### Which strain along [100] under uniaxial stress gives CdCu2SnTe4 (I-42m) the wanted mean nearest-neighbour distance

This entry tracks a search over strain along [100] under uniaxial stress for CdCu2SnTe4 (I-42m). The target is a mean nearest-neighbour distance of 2.609 Å within 0.001 Å, and each run uses SOGGA in VASP. Runs can be done at -1.5, 0, +1.5 and +3 % only.

A first run is made at 0 % and gives 2.606 Å. Result too low at this point. It is known that stretching a crystal usually moves its atoms apart. Following that, +3 % was tried and gave 2.612 Å. Drawing a straight line through the two latest results puts the target at about +1.5 %, so +1.5 % is used as the nearest available setting. Result: 2.609 Å. This meets the tolerance. Search finished.